## Crystals with the cubic perovskite structure: looking for a chosen lattice parameter a

Here the task is to find, among 9 crystals with the cubic perovskite structure, a crystal whose lattice parameter a is 4.146 Å, with a tolerance of 0.080 Å. Each candidate is calculated separately with PBEsol+D3, running GPAW. For every candidate the mean atomic mass is known in advance, as the following table shows.

<table>
<tr><th>candidate</th><th>mean atomic mass (u)</th></tr>
<tr><td>HfPbO3</td><td>86.74</td></tr>
<tr><td>BaTaO3</td><td>73.26</td></tr>
<tr><td>SrFeO3</td><td>38.29</td></tr>
<tr><td>SrNbO3</td><td>45.70</td></tr>
<tr><td>KAlO3</td><td>22.82</td></tr>
<tr><td>CsSnI3</td><td>126.46</td></tr>
<tr><td>CsPbBr3</td><td>115.96</td></tr>
<tr><td>PbZrO3</td><td>69.28</td></tr>
<tr><td>BaPbO3</td><td>78.51</td></tr>
</table>

Earlier results tell me that, for crystals with the cubic perovskite structure, the lattice parameter a mostly follows the mean atomic mass. This guides which candidate I try next.

1. I start with CsPbBr3, whose lattice parameter a comes out at 5.803 Å.
2. Since the value lies above the target, I choose a crystal with a lower mean atomic mass. This is SrNbO3 (45.70 u), which gives 4.001 Å.
3. Too low, then. I move to PbZrO3, whose mean atomic mass is higher at 69.28 u, and get 4.124 Å.

That is within the tolerance, so this is the crystal I was looking for.